Finding the biaxial strain in the (001) plane that gives ZrSiS (P4/nmm) a desired mean nearest-neighbour distance

Calculations with MACE-MPA-0 in MACE are used to determine the biaxial strain in the (001) plane at which ZrSiS (P4/nmm) reaches a mean nearest-neighbour distance of 2.607 Å, allowing a deviation of 0.002 Å. Calculations are available only at -1, -0.5, 0, +0.5 and +1 %, so the answer can be given only in terms of these settings.

A first calculation at 0 % gives a value of 2.618 Å. The value obtained so far is too high, and since stretching a crystal usually moves its atoms apart, the next run was placed at -1 %, which gave 2.599 Å. A linear estimate based on the last two runs puts the target near -0.58 %. Since the closest setting available is -0.5 %, the run is made there, with a result of 2.608 Å. The target is met at -0.5 %, where the value comes to 2.608 Å, and three runs were needed in all.